## The minimum direct gap across crystals of three elements: locating a target value

Which of 15 crystals of three elements has a minimum direct gap of 1.69 eV (tolerance 0.09 eV)? Candidates are evaluated sequentially with rev-vdW-DF2 in VASP 6.6.1. All structures had been relaxed with PBE+D3(BJ) prior to these calculations.

Known values of mean atomic mass for all candidates are as follows.

```
candidate         mean atomic mass (u)
W2SeS3 (Pm)                       90.5
WMo3S8 (Cm)                       60.7
BaSnF4 (P4/nmm)                   55.3
W2Te3Se (P-3m1)                  138.2
WSeS (P6_3mc)                     98.3
ZnSnO2 (P4mm)                     54.0
SnPbO3 (Cmcm)                     74.8
W4Se7S (P3m1)                    110.0
Ta3SeI7 (P6_3mc)                 137.3
WSeS (Cm)                         98.3
MoSeS (P-3m1)                     69.0
AlB5N6 (Amm2)                     13.8
SnSeS (P3m1)                      76.6
AlAgCl4 (C2/m)                    46.1
AlB3N4 (Imm2)                     14.4
```

The selection is guided by earlier results for crystals of three elements: in these, the minimum direct gap mostly falls as the mean atomic mass rises.

1. For AlAgCl4, the first candidate, the calculated minimum direct gap is 3.04 eV.
2. This is above the target, so the next candidate has a higher mean atomic mass: WSeS (P6_3mc), with a mean atomic mass of 98.3 u. It gives 1.72 eV.

The crystal therefore matches the target of 1.69 eV within tolerance, after two runs.